The minimum direct gap of MoSe2 (single layer) as a function of the biaxial strain in its plane

A search was made for the biaxial strain in its plane at which the minimum direct gap of MoSe2 (single layer) equals 1.111 eV to within 0.020 eV, using GFN1-xTB as implemented in tblite. Calculations are available only at -2, -1, 0, +1 and +2 %, so the search is confined to these settings.

At 0 %, the initial run yields 1.303 eV. To learn how the value responds, a second run at +1 % follows the first, too high, result. It gives 1.198 eV. From the last two runs, a linear estimate puts the target at roughly +1.8 %. The closest setting that can be used is +2 %, where the value is 1.103 eV. This is close enough to the target of 1.111 eV, and the search ended after three runs.